**Which biaxial strain in the (11-20) plane gives TaNbN2 (P-3m1) the density I want**

I wanted the biaxial strain in the (11-20) plane at which TaNbN2 (P-3m1) has a density of 11.250 g/cm³, to within 0.020 g/cm³. To find it, I ran PET-OMat-S in UPET. The only settings available for runs are -0.75, 0, +0.75 and +1.5 %.

First run: 0 %, result 11.367 g/cm³.

The result so far is too high. Since stretching a crystal usually lowers its density, I moved to +0.75 %, which gives 11.258 g/cm³. That is within the tolerance, so the search ends here.